The task is to find the biaxial strain in the (010) plane at which the density of CoAuSiGe (Pmn2_1) reaches 10.32 g/cm³, within 0.01 g/cm³. Calculations with PBEsol in GPAW answer this. Calculations are available only at -3.6, -2.4, -1.2 and 0 %.

The starting point is 0 %. There the value is 10.12 g/cm³. A result that is too low calls for a change of setting. The change is chosen because stretching a crystal usually lowers its density. −1.2 % is taken next. It yields 10.22 g/cm³.

A linear estimate from the last two runs puts the target near −2.4 %. The closest setting that can be used is −2.4 %. The run there gives 10.32 g/cm³. The result matches the target of 10.32 g/cm³ within the tolerance. No further run is needed.